**The maximum gap near the Fermi level of vanadium-doped crystals and selection of a candidate with the target value**

For a set of 10 vanadium-doped crystals, a candidate with a maximum gap near the Fermi level of 1.76 eV, within 0.06 eV, was sought. The calculations were performed with the unnamed plane-wave code and r2SCAN+rVV10, one candidate at a time.

Below, the distance to the site's neighbours known from earlier calculations is tabulated for each of the candidates.

| candidate | crystal structure | defect | mean distance to neighbours (Å) |
|---|---|---|---|
| InGaZnO4 | R3m | V-doped, cell of 28 atoms | 2.0661 |
| ZnAg2GeTe4 | I-4 | V-doped, cell of 32 atoms | 2.5824 |
| ZrTiO4 | P2/c | V-doped, cell of 36 atoms | 1.9648 |
| PbTiO3 | P4mm | V-doped, cell of 40 atoms | 1.9043 |
| Ag2WSe4 | – | V-doped, sheet, cell of 28 atoms | 2.3163 |
| ScNbO4 | P2/c | V-doped, cell of 48 atoms | 1.9193 |
| Cu2SiS3 | Cc | V-doped, cell of 36 atoms | 2.2576 |
| Sb2S3 | Pnma | V-doped, cell of 40 atoms | 2.4725 |
| W4Te3Se5 | Pm | V-doped, cell of 24 atoms | 2.5503 |
| Ta2O5 | Cmmm | V-doped, cell of 28 atoms | 1.9159 |

Among vanadium-doped crystals, a larger distance to the site's neighbours has been found in earlier results to go mostly with a smaller maximum gap near the Fermi level, and the selection was guided accordingly.

The search was started with V-doped W4Te3Se5, giving 0.75 eV.

The result lay below the target. Accordingly, a candidate with a smaller distance to the site's neighbours was selected, namely V-doped Cu2SiS3 (2.2576 Å), which gave 0.78 eV.

As the value was too low, V-doped Ta2O5 was taken next because of its smaller distance to the site's neighbours of 1.9159 Å. A value of 1.99 eV was obtained.

A straight line through the last two results put the target at a distance to the site's neighbours of about 1.9809 Å. Of the candidates left, V-doped ZrTiO4 came nearest, at 1.9648 Å, and gave 1.78 eV.

Agreement within the tolerance was thereby obtained, and the search among the crystals was ended after four runs.